# Searching crystals that contain titanium for a chosen mean nearest-neighbour distance

Let's find which of 10 crystals that contain titanium reaches a mean nearest-neighbour distance of 2.4787 Å, within 0.0200 Å. The mean nearest-neighbour distance of each candidate comes from rev-vdW-DF2 in CP2K, one at a time.

What we already know for every candidate is the mean atomic mass, listed here.

```
candidate,mean atomic mass (u)
Ti2ReWS8 (Pmm2),60.2
Lu4Ti3O12 (R-3),54.5
Hf3Ti3Al2C4 (P-3m1),65.1
ZrTi3O8 (P-4m2),30.2
ZrTi2NbN4 (P2/m),42.0
TiCu (P4/nmm),55.7
TiTa (CsCl type),114.4
HfTiPb2O6 (I4mm),73.7
SrTiO3 (Imma),36.7
TiTaSi (P-62m),85.6
```

For crystals that contain titanium, the mean atomic mass and the mean nearest-neighbour distance have mostly risen together in earlier results: a higher mean atomic mass, a larger mean nearest-neighbour distance. That tells us where to look next.

First we calculate ZrTi3O8. The result is 1.9738 Å.

Too low. We go to a higher mean atomic mass and take HfTiPb2O6, whose mean atomic mass is 73.7 u. That gives 2.0928 Å.

The result is below the target, so we pick a crystal with a higher mean atomic mass, namely TiTa at 114.4 u, and get 2.8185 Å.

If we draw a straight line through the last two points, the target sits at a mean atomic mass near 95.3 u. The closest remaining candidate is TiTaSi, at 85.6 u, which gives 2.5745 Å.

So where does that leave us? Going by the results so far and the rule we used to steer the search, the crystal we want should have a mean atomic mass somewhere between 73.7 u and 85.6 u. None of the candidates we haven't tried yet falls in that window. The closest we got was TiTaSi, at 2.5745 Å, so after four runs this is where the search ends without a match.